**Screening crystals that contain arsenic for a target minimum direct gap**

To find a minimum direct gap of 0.49 eV within 0.10 eV among 9 crystals that contain arsenic, candidates are calculated one at a time with PBE0 in VASP 6.6.1. Before the calculations, each structure was relaxed with PBEsol.

Each candidate's mean atomic mass, already known, is listed in the table.

| candidate | structure | mean atomic mass (u) |
|---|---|---|
| Ga4As3P | Pc | 66.83 |
| Cd2As2O7 | C2/m | 44.24 |
| In3SbAsP | P3m1 | 95.35 |
| Al4As3P | Pc | 45.46 |
| GaIn2As3 | I-4m2 | 87.35 |
| Ga2InAs3 | P3m1 | 79.84 |
| Zn2As2O7 | C2/m | 35.69 |
| In7SbAs2P4 | Cm | 85.66 |
| NaMgAs | P4/nmm | 40.74 |

For crystals that contain arsenic, earlier results indicate that the minimum direct gap is mostly smaller where the mean atomic mass is higher. This guides the choice.

1. The first candidate, Zn2As2O7, gives 4.93 eV.
2. Since the result is too high, we turn to a higher mean atomic mass and take In3SbAsP (95.35 u). It gives 0.44 eV.

This crystal matches the target of 0.49 eV within tolerance and is the one sought, found after two runs.